### Finding a crystal with a set minimum direct gap among crystals that contain germanium

Using r2SCAN in GPAW 26.7.0, calculate the minimum direct gap of 10 crystals that contain germanium one by one until one comes to 2.48 eV within 0.09 eV. Structures were relaxed beforehand with PBEsol. Before starting, the mean atomic mass of each crystal is available, as follows.

| candidate | structure | mean atomic mass (u) |
|---|---|---|
| GeSnTe2 | Cm | 111.6 |
| GeO2 | Pbcn | 34.9 |
| ZrGeO3 | cubic perovskite | 42.4 |
| GeSnO4 | P-4m2 | 42.6 |
| HfZn2GeO6 | R3 | 47.8 |
| Si3Ge13 | P3m1 | 64.3 |
| Si2Ge | Imma | 42.9 |
| Ru4SiGe3 | R3 | 81.3 |
| Cu2GeS3 | Cc | 49.3 |
| GeSnO4 | I4_1md | 42.6 |

Guide for the search: among crystals that contain germanium, the mean atomic mass and the minimum direct gap have mostly moved in opposite directions in earlier results, a higher mean atomic mass going with a smaller minimum direct gap. For Si3Ge13, taken first, the calculated minimum direct gap is 0.41 eV. Since the last result is too low, tried GeO2 (a lower mean atomic mass, 34.9 u) and got 2.49 eV. Match found: this is the crystal that was looked for. Search closed.